Candidates: 14 crystals that contain chlorine. The mean nearest-neighbour distance of each is calculated in turn with r2SCAN in VASP until one reaches 2.320 Å within 0.060 Å.

The mean atomic mass of each candidate is already known and is listed below.

| candidate | mean atomic mass (u) |
|---|---|
| K2InCuCl6 (Fm-3m) | 46.93 |
| Cu2H3ClO3 (R-3m) | 23.73 |
| CsPbBr2Cl (P4/mmm) | 107.07 |
| CsClO3 (Pnma) | 43.27 |
| Tl2GeSnCl6 (Pm) | 81.28 |
| K2ScTlCl6 (P4/mmm) | 54.02 |
| CsGaCl3 (cubic perovskite) | 61.80 |
| Rb2AgBiCl6 (Fm-3m) | 70.05 |
| Mg4AsBrCl4 (Amm2) | 39.38 |
| Na4InBH8Cl2O8 (P-4m2) | 17.69 |
| Cs2Cd2Br3Cl3 (R-3m) | 83.67 |
| Mg2NCl (R-3m) | 24.52 |
| K2LaAgCl6 (Fm-3m) | 53.77 |
| SrCaPCl (P4/mmm) | 48.53 |

Guide for crystals that contain chlorine: a higher mean atomic mass mostly means a larger mean nearest-neighbour distance, according to earlier results. The search starts with K2ScTlCl6, which gives 2.773 Å. The result is above the target, so the next candidate has a lower mean atomic mass: Mg4AsBrCl4, at 39.38 u. It gives 2.505 Å. From a straight line through the two latest results, the target corresponds to a mean atomic mass of about 29.27 u. The next candidate is Mg2NCl, at 24.52 u, with a result of 2.292 Å. This crystal is the one sought. The search is complete.